Target: a change in volume per atom of -1.65 %, within 0.30 %. Candidates: 15 point defects in crystals that contain tellurium. Method: LDA in CP2K 2026.2, one candidate per run. For each candidate, the distance to the site's neighbours from earlier calculations is as follows:

```
candidate    crystal structure                                                               defect  mean distance to neighbours (Å)
Sb4Te5Se                   R3m                                                               20% As                            2.763
GeBi2Sb2Te7              P-3m1                                            I-doped, cell of 36 atoms                            3.208
SnSb2Te4                  R-3m                                                             14.3% Ga                            3.023
GeSb2Te2Se2               R-3m                                           Br-doped, cell of 28 atoms                            3.110
MgSnTeS                    R3m                                           As-doped, cell of 52 atoms                            2.732
Mo4Te6SeS                   Pm                                                             8.33% Sb                            2.707
MoTeS                   P6_3mc                                                                25% N                            2.029
MoTeSe                  P6_3mc   Cl-doped, +1% biaxial strain in the (0001) plane, cell of 24 atoms                            2.480
Mo4Te2SeS5                P3m1                                                               25% Bi                            2.700
K4TeSe                    R-3m                                                              14.3% I                            3.562
Ge4SnTe5                   R3m                                                                20% I                            3.243
GeSb2Te4                   R3m                                                              6.25% I                            3.179
TeSe                    P3_221  P-doped, +1.6% biaxial strain in the (0001) plane, cell of 24 atoms                            2.581
Ga2TeSe                    R3m                   14.3% Bi, −1.2% biaxial strain in the (0001) plane                            2.651
Zr2Te3Se                  P3m1                    8.33% I, −0.5% biaxial strain in the (0001) plane                            2.967
```

Earlier results for point defects in crystals that contain tellurium show that a larger distance to the site's neighbours mostly goes with a larger change in volume per atom. This guides the choice. The first candidate is K4TeSe with 14.3% I, with a change in volume per atom of 2.99 %. Above the target. Next is SnSb2Te4 with 14.3% Ga, whose distance to the site's neighbours is smaller at 3.023 Å, giving -0.95 %. A linear estimate gives a distance to the site's neighbours of about 2.927 Å for the target. Among those left, Zr2Te3Se with 8.33% I with 2.967 Å is closest, and its value is 0.57 %. The result for Zr2Te3Se with 8.33% I moved away from the target, against the rule of thumb, so the distance to the site's neighbours is not all that counts. The search goes on. Since the result lies above the target, Mo4Te6SeS with 8.33% Sb comes next, with a smaller distance to the site's neighbours of 2.707 Å. Its value is -1.77 %. This crystal is the one sought, and the search ends.